Crystals of space group F-43m that contain tin: looking for a chosen net spin moment per atom

Among 10 crystals of space group F-43m that contain tin, we want one whose net spin moment per atom comes to 0.8 μB, within 0.1 μB. Calculations run one candidate at a time with PBE in VASP. The table below lists the mean nearest-neighbour distance for each candidate, taken from earlier calculations.

\begin{tabular}{lr}
\hline
candidate & mean nearest-neighbour distance (Å) \\
\hline
LaTiRuSnO6 & 2.1264 \\
CoNi2Sn & 2.5718 \\
Cu4SiSnO8 & 1.9030 \\
MnNiGeSn & 2.8009 \\
MnGaNiSn & 2.7652 \\
Co2AgSn & 2.7033 \\
MnAlNiSn & 2.7333 \\
CoCuAgSn & 2.7220 \\
SrNbCrSnO6 & 2.1467 \\
MnCoNiSn & 2.6158 \\
\hline
\end{tabular}

For crystals of space group F-43m that contain tin, earlier calculations suggest that the mean nearest-neighbour distance and the net spin moment per atom tend to rise together: a larger mean nearest-neighbour distance mostly means a larger net spin moment per atom. That guides which candidate to try.

1. First up is CoNi2Sn, with a net spin moment per atom of 0.3 μB.
2. Too low a value calls for a larger mean nearest-neighbour distance. The candidate MnNiGeSn, with 2.8009 Å, is calculated next and gives 1.1 μB.
3. A straight line through the last two results puts the target at a mean nearest-neighbour distance of about 2.7150 Å. Of the candidates left, CoCuAgSn comes nearest (2.7220 Å), and it gives 0.2 μB.
4. A linear estimate based on the last two results gives a mean nearest-neighbour distance of roughly 2.7746 Å. Among those left, MnGaNiSn is closest at 2.7652 Å. Its result is 1.0 μB.
5. The value lies above the target, and MnAlNiSn, whose mean nearest-neighbour distance of 2.7333 Å is smaller, is tried next. The result is 0.9 μB.

That fits the target of 0.8 μB, so this crystal is the answer.